The target is a Young's modulus of 129.8 GPa, within 7.0 GPa. There are 14 crystals of four elements to choose from. Candidates are calculated one by one, using MACE-MPA-0+D3(BJ) in MACE.

Each candidate's formation energy comes from an earlier calculation. The table gathers these values.

| candidate | formation energy (eV/atom) |
|---|---|
| ScInCu2O4 (P312) | −1.867 |
| Ga4Te2SeS (Pm) | −0.479 |
| LaScIn2O6 (P-3m1) | −2.645 |
| Y2Sc3GaN6 (Cm) | −1.634 |
| HfZnAl2N4 (Pm) | −1.231 |
| Ga4Sb2AsP (Pm) | −0.218 |
| BaBrClO6 (Cc) | −1.049 |
| ScZn2Al3O8 (Cm) | −2.814 |
| MgZnHgTe3 (Cm) | −0.414 |
| Bi2Sb2Te3Se3 (Cm) | −0.260 |
| BiSbI3Cl3 (P3) | −0.937 |
| Y2GaInO6 (R3) | −2.779 |
| Zn2Cd2TeSe3 (R3m) | −0.511 |
| Na2ZnSnO4 (P1) | −1.847 |

For crystals of four elements, earlier results link two properties. When the formation energy is higher, the Young's modulus is mostly lower. The search follows this trend.

First comes BiSbI3Cl3. Its result is 9.9 GPa. Too low. The next candidate needs a lower formation energy. That is LaScIn2O6, at −2.645 eV/atom. Its result is 130.1 GPa. LaScIn2O6 reaches 130.1 GPa, close enough to 129.8 GPa. It took two runs to find it.